We have 12 films that contain gallium and want one with an ionisation energy of 6.79 eV, give or take 0.04 eV. The ionisation energy is calculated with PBEsol, using VASP 6.6.1, for one crystal at a time. Before starting, it helps to look at what is already known. The mean nearest-neighbour distance of each candidate has been calculated before and is given below.

\begin{tabular}{lrrr}
\hline
candidate & crystal structure & film & mean nearest-neighbour distance (Å) \\
\hline
Al2GaIn2As5(010) & Cm & 6.2 Å & 2.49 \\
Al2GaInP4(010) & Cm & 9.8 Å & 2.36 \\
GaCuSeS(010) & Cc & 3.8 Å & 2.24 \\
AlGaO3(11-20) & R3m & 9.2 Å & 1.84 \\
AlGa2As2N(100) & Imm2 & 3.7 Å & 2.13 \\
GaAlSb2(11-20) & R3m & 10.9 Å & 2.64 \\
AlGaSbP(11-20) & P3m1 & 8.2 Å & 2.42 \\
AlGaAsP(11-20) & P3m1 & 5.9 Å & 2.37 \\
Ga3Sb2As(100) & I-4m2 & 10.6 Å & 2.54 \\
Ga2In3As2P3(010) & Imm2 & 4.1 Å & 2.42 \\
Ga2AsP(001) & C2/m & 6.7 Å & 2.34 \\
AlGaIn3As5(11-20) & R3m & 4.2 Å & 2.48 \\
\hline
\end{tabular}

Earlier results for films that contain gallium suggest a trend: a larger mean nearest-neighbour distance usually comes with a lower ionisation energy. The choice of candidates follows this trend. The first candidate is Ga2AsP(001), and its ionisation energy comes out as 5.01 eV. That is too low, so we turn to a crystal with a smaller mean nearest-neighbour distance: AlGaO3(11-20), with 1.84 Å. It gives 6.81 eV. So this crystal fits the target within the tolerance, and we stop here.